Selecting by minimum direct gap from a set of crystals of space group I-4

Which of 8 crystals of space group I-4 has a minimum direct gap of 0.79 eV, within 0.04 eV? The minimum direct gap is calculated with RPBE in SIESTA 5.4.2, one candidate at a time. The atomic positions and cell shapes come from an earlier relaxation with PBEsol.

For each candidate, the mean atomic mass is known in advance. It is listed here.

\begin{tabular}{lr}
\hline
candidate & mean atomic mass (u) \\
\hline
Al5SbP4 & 38.06 \\
LiLaW2S8 & 64.17 \\
LiLaW2O8 & 53.46 \\
LiLaW2Se8 & 95.44 \\
CdCu2SiSe4 & 72.93 \\
In5SbP4 & 81.98 \\
Ga5SbP4 & 59.43 \\
Ga2CdTe4 & 108.89 \\
\hline
\end{tabular}

Earlier calculations on crystals of space group I-4 show that the minimum direct gap mostly decreases as the mean atomic mass increases. This rule, which we apply only to crystals of space group I-4, guides the choice. We start with Al5SbP4. The calculation gives 1.75 eV. The result is above the target. The next candidate should have a higher mean atomic mass, so we take Ga5SbP4 (59.43 u) and obtain 1.74 eV. This is too high, so we turn to a crystal with a higher mean atomic mass: In5SbP4, with 81.98 u. It gives 0.65 eV. Drawing a straight line through the last two points, we expect the target near a mean atomic mass of 79.08 u. The closest remaining candidate is CdCu2SiSe4, at 72.93 u, which yields 0.77 eV. This crystal meets the requirement, and we stop here after four runs.